## Selecting from crystals that contain arsenic by minimum direct gap

The aim is to find which of 10 crystals that contain arsenic has a minimum direct gap of 0.84 eV, within 0.07 eV. The minimum direct gap is calculated for one candidate at a time with WC in SIESTA 5.4.2.

The volume per atom of each candidate is known from earlier calculations and is listed below.

| candidate | volume per atom (Å³) |
|---|---|
| Al2AsP (R3m) | 22.018 |
| LaAsO4 (I4_1/a) | 13.291 |
| In5AsP4 (I-4m2) | 26.339 |
| In4AsP3 (Pm) | 26.428 |
| Al3Ga2As4P (Imm2) | 22.753 |
| Ga2AsP (Cm) | 21.808 |
| Ga5InAs3P3 (P3m1) | 22.626 |
| Al2GaAsP2 (Imm2) | 21.452 |
| B2SbAs (P-4m2) | 16.068 |
| Ga2AsP (P3m1) | 21.762 |

The candidates are crystals that contain arsenic. For such crystals that contain arsenic, earlier results link a larger volume per atom with a smaller minimum direct gap in most cases. The choice relies on this link. The first calculation, for Ga5InAs3P3, yields a minimum direct gap of 0.24 eV. To bring the value up, Ga2AsP (P3m1) is calculated next, with a smaller volume per atom of 21.762 Å³. It yields 0.86 eV. This crystal meets the target, which ends the search.